This entry searches 15 crystals that contain zirconium for one with an elastic constant C13 of 176.2 GPa, within 6.0 GPa. Each candidate is calculated in turn with PET-OMat-S in UPET 0.3.1. From earlier calculations, the candidates have the following values of formation energy.

<table>
<tr><th>candidate</th><th>structure</th><th>formation energy (eV/atom)</th></tr>
<tr><td>ZrInAuPd</td><td>P4mm</td><td>-0.52</td></tr>
<tr><td>Zr3Hf3C2N2</td><td>R-3</td><td>-1.10</td></tr>
<tr><td>Zr2HfW3N6</td><td>P-6</td><td>-1.07</td></tr>
<tr><td>ZrCrSiC</td><td>R3m</td><td>-0.30</td></tr>
<tr><td>Zr2Nb3C2N3</td><td>R3m</td><td>-1.12</td></tr>
<tr><td>Zr2Ti2CN3</td><td>R3m</td><td>-1.55</td></tr>
<tr><td>ZrNbN2</td><td>P-3m1</td><td>-1.15</td></tr>
<tr><td>Zr2Ta2VN5</td><td>P-6m2</td><td>-1.25</td></tr>
<tr><td>ZrTaInC</td><td>P-6m2</td><td>-0.59</td></tr>
<tr><td>Zr2FeAu3</td><td>R-3m</td><td>-0.16</td></tr>
<tr><td>ZrNb4AlN6</td><td>P3m1</td><td>-1.09</td></tr>
<tr><td>Zr3HfN4</td><td>R-3m</td><td>-1.82</td></tr>
<tr><td>ZrTa2N3</td><td>P-6m2</td><td>-1.07</td></tr>
<tr><td>Zr5VC4</td><td>P-3m1</td><td>-0.62</td></tr>
<tr><td>ZrTaAlC</td><td>P-3m1</td><td>-0.61</td></tr>
</table>

In earlier results for crystals that contain zirconium, the ones with a higher formation energy mostly had a lower elastic constant C13. This serves as a guide for the search.

Starting with ZrTaAlC, the calculation gives 87.0 GPa.

That is below the target. Next comes Zr2Ta2VN5, with a lower formation energy of -1.25 eV/atom, and it gives 141.4 GPa.

A linear estimate based on the last two results gives a formation energy of about -1.66 eV/atom. Since Zr2Ti2CN3 is nearest among those left, at -1.55 eV/atom, it is calculated next and gives 157.1 GPa.

Since the result is below the target, a crystal with a lower formation energy comes next. Zr3HfN4, at -1.82 eV/atom, gives 170.3 GPa.

That is close enough to 176.2 GPa, which makes this the crystal the search was after.